Ni2SiGe (P2_1/m): finding the strain along [100] under uniaxial stress that gives a chosen uniaxial stress

The aim here is to find the strain along [100] under uniaxial stress that gives Ni2SiGe (P2_1/m) a uniaxial stress of 0.6 GPa, within 0.2 GPa. I ran the calculations with CHGNet 0.3.0 in the chgnet package. Runs can be done at -2.4, -1.2, +1.2 and +2.4 % and at no other setting.

The first run, at +2.4 %, gave 1.4 GPa.

The value so far is too high. Since more stretching needs more tensile stress, I moved to +1.2 %, which gave 0.7 GPa.

Since this lies within the tolerance, no further runs were needed. The search took two runs in total.